Finding the pressure that sets the mean nearest-neighbour distance of Si5Sn7 (P3m1)

This search looks for the pressure at which Si5Sn7 (P3m1) has a mean nearest-neighbour distance of 2.581 Å, within 0.001 Å. Each run uses PBEsol in VASP 6.6.1. Runs are available only at 0, 0.5, 1 and 1.5 GPa.

At 0 GPa, the first run gives 2.588 Å. The last result was too high. The next setting was chosen on the side indicated by a known effect. That effect is that pressure usually brings the atoms closer together. With 0.5 GPa, the value is 2.581 Å. No further runs are needed. The tolerance is met.